The aim here is to find the strain along [010] under uniaxial stress at which ScVAs2Br2 (Pm) attains a volume per atom of 22.962 Å³, to within 0.009 Å³. The answer comes from calculations with PBE+D3(BJ), run in VASP. Within this study, a crystal can be computed at 0, +0.5, +1 and +1.5 % only.

At 0 %, the starting point, the calculation returns 22.790 Å³. It is well established that stretching a crystal usually gives it more volume. As the current result was too low, the setting +0.5 % was the sensible next choice, and it returned 22.844 Å³. A linear estimate from the two most recent results points to roughly +1.59 %. The closest setting that can be used is +1.5 %, and it yields 22.966 Å³. The value is acceptably close to 22.962 Å³, and no further runs are required.